This page follows a search among 14 crystals of three elements for a minimum direct gap of 0.921 eV, within 0.200 eV. Each candidate gets its own HSE06 calculation in VASP. The crystal structures used here are relaxed beforehand with PBEsol.

We start from the mean atomic mass, already known for all candidates:

```
candidate  structure  mean atomic mass (u)
Zr2N2O        I4/mmm                  45.3
ZnHgSe2        P-4m2                 106.0
HfSiC2           R3m                  57.6
ScNbF8          Amm2                  29.0
HfSiC2        P6_3mc                  57.6
TiSiO4          Imm2                  23.3
BaPbF6          R-3m                  57.3
LuNbO4      I4_1/amd                  55.3
LiCuO           Cmcm                  28.8
Ba2TiO4       I4/mmm                  55.2
LaScO3         P-3m1                  46.4
Ge2SnTe3       P-3m1                 107.8
Y2MgS4        spinel                  47.2
Mg3ZnO4         R-3m                  25.3
```

Among crystals of three elements, a higher mean atomic mass mostly goes with a smaller minimum direct gap, according to earlier results. This guides which candidate we try.

For Ge2SnTe3, the first candidate, we get 0.330 eV.

We need a higher result, so we take ZnHgSe2, with a lower mean atomic mass of 106.0 u. The calculation gives 0.887 eV.

That hits the target: ZnHgSe2 gives 0.887 eV, and the search ends after two runs.